We look for a band gap of 2.06 eV, to within 0.30 eV, among 15 crystals that contain fluorine, calculating the candidates one by one with PBEsol+D3(BJ) in GPAW 26.7.0. The crystal structures had been relaxed with PBE before these calculations. The mean atomic mass of each candidate is already known and is listed below.

```
candidate,structure,mean atomic mass (u)
SrMgF4,Cmc2_1,31.32
BaCuSbF,P4/nmm,85.41
Ga4N3F3,C2,37.79
Ca2NF,R-3m,28.29
Ba3Mg2ZnB3O9F3,R3,36.16
Ga4As3F3,C2,56.07
Cs2Pb2Cl5F,Amm2,87.65
Cd2AsF,P-6m2,79.69
Ba3Mg2CdB3O9F3,R3,38.40
Ba3CaMg2B3O9F3,R3,34.96
CdSnF6,R-3,43.14
Sr3CaF8,Pm-3m,37.91
KBe2BO3F2,R32,17.10
KTlF4,I4/mcm,53.25
KInF4,I4/mcm,38.32
```

For crystals that contain fluorine, earlier results suggest that the band gap is mostly smaller where the mean atomic mass is higher. We let this guide the search.

We start with Ga4N3F3, which gives 1.06 eV. The result is below the target, so we pick a crystal with a lower mean atomic mass. Ca2NF, at 28.29 u, gives 1.85 eV. With this result inside the tolerance, the search has found its crystal after two runs.